At which biaxial strain in the (100) plane does the density of AlSb (Pmmn) come to 5.108 g/cm³, within a tolerance of 0.008 g/cm³? This is established through calculations with PBE using VASP. Only the settings -1.6, -0.8, 0, +0.8 and +1.6 % are accessible to calculation.

A first calculation is carried out at -1.6 % and returns 5.280 g/cm³. It is known that stretching a crystal usually lowers its density. As the value at this stage is too high, the search proceeds to -0.8 %, which gives 5.236 g/cm³. Drawing a straight line through the two most recent runs gives an estimate of about +1.53 %. Of the available settings, +1.6 % lies nearest, and the run there gives 5.114 g/cm³. The value falls within the accepted tolerance, which brings the search to an end after three runs.